For Mg2ZnCdSe4 (Pm), we look for the strain along [100] under uniaxial stress that brings the minimum direct gap to 1.594 eV, to within 0.009 eV, using revPBE calculations in SIESTA. For this, the options are -2, -1, 0, +1 and +2 %, with nothing outside that list.

Run one is at 0 % and comes out at 1.703 eV. That is above the target, and a single run does not show which way to move, so a second run is made at -2 %. It gives 1.773 eV. A linear estimate from the last two runs points to about +3.1 %. The closest setting we can use is +2 %, and it gives 1.600 eV. That falls within tolerance, which finishes the search in three runs.